Selecting one of the crystals of space group Pmn2_1 by its mean nearest-neighbour distance

Which of 12 crystals of space group Pmn2_1 has a mean nearest-neighbour distance of 2.41 Å, within 0.02 Å? The mean nearest-neighbour distance is calculated for one candidate at a time, with MACE-MPA-0+D3(BJ) in MACE.

The table below gives the known mean atomic mass of every candidate.

```
candidate  mean atomic mass (u)
CdBi2O6                      70
ScTiO3                       28
Li2CdGeS4                    41
ScBN2                        21
SnO                          67
CdCu2GeS4                    55
GaAlP2                       40
Mo2SeS3                      61
NbSbO4                       46
VReTeS3                      77
ZnBi2O6                      64
TiGeO4                       31
```

In crystals of space group Pmn2_1, the mean atomic mass and the mean nearest-neighbour distance mostly rise together, as earlier results show. Those with a higher mean atomic mass thus tend to have a larger mean nearest-neighbour distance. This guided the search.

The search starts with ZnBi2O6. The result is 2.11 Å. This is too low. A crystal with a higher mean atomic mass is next. This is VReTeS3, with a mean atomic mass of 77 u. It gives 2.41 Å. This crystal is the one sought. The search needed two runs in total.